The aim of this part of the work was to locate the biaxial strain in the (0001) plane for which the in-plane stress of W4Se7S (P3m1) equals 2.504 GPa within a tolerance of 0.500 GPa. The calculations were carried out with GFN1-xTB in tblite 0.8.0. Since runs are possible only at -2.4, -1.2, +1.2 and +2.4 %, the answer is restricted to these values.

An initial calculation at -2.4 % yields -5.442 GPa.

It is known that more stretching needs more tensile stress. As the current result was too low, this pointed to +1.2 % as the next setting, and the run there gave 2.379 GPa. This is close enough to the target of 2.504 GPa to fall within the tolerance, which ended the search.